The task is to find, among 14 crystals that contain carbon, a crystal whose density is 1.83 g/cm³ within 0.40 g/cm³. I run PBEsol in VASP for one candidate after another.

The mean atomic mass is known for all candidates. The table below shows it.

```
candidate  structure  mean atomic mass (u)
TiNb2CN2       P-6m2                  45.6
Hf3Ti2C5        Immm                  69.1
GaAg2BC2       P-6m2                  53.4
VSi4C5           R3m                  22.3
Si2Ge2C          R3m                  42.7
NaC         I4_1/acd                  17.5
Ti4WC5          R-3m                  43.5
Hf2AlC3        P-3m1                  70.0
HfTa2W2C5       Imm2                  96.8
VBC            P-6m2                  24.6
BaAl2C2        P-3m1                  43.1
Ta4CrC5         R-3m                  83.6
Sc2BC2        I4/mmm                  24.9
TaNbVC3         P3m1                  60.1
```

For crystals that contain carbon, a higher mean atomic mass has mostly gone with a higher density in earlier results, and this guides my choice.

I start with Hf2AlC3. The calculation gives 10.13 g/cm³. The result is above the target. I therefore choose VSi4C5, with a lower mean atomic mass of 22.3 u, and get 3.50 g/cm³. This is too high, so I take a crystal with a lower mean atomic mass next: NaC, whose mean atomic mass is 17.5 u. It gives 1.65 g/cm³. I have found my crystal. NaC comes to 1.65 g/cm³, after three runs in total.